This study seeks the biaxial strain in its plane that brings the maximum zone-centre phonon frequency without LO shift of TiSeS (single layer) to 301 cm⁻¹, within 1 cm⁻¹, by means of GFN1-xTB calculations with tblite 0.8.0. Runs could be performed exclusively at 0, +1, +2 and +3 %, and no intermediate settings were considered.

A first calculation is made at 0 %, giving 310 cm⁻¹. A result that is too high at the outermost setting leaves only one direction open. The subsequent run therefore used +2 %, for which the value was 293 cm⁻¹.

From a linear estimate through the last two points, the target is expected near +1.1 %. We therefore run at +1 %, the closest available setting, and obtain 301 cm⁻¹. This falls within the tolerance, and the search is accordingly concluded.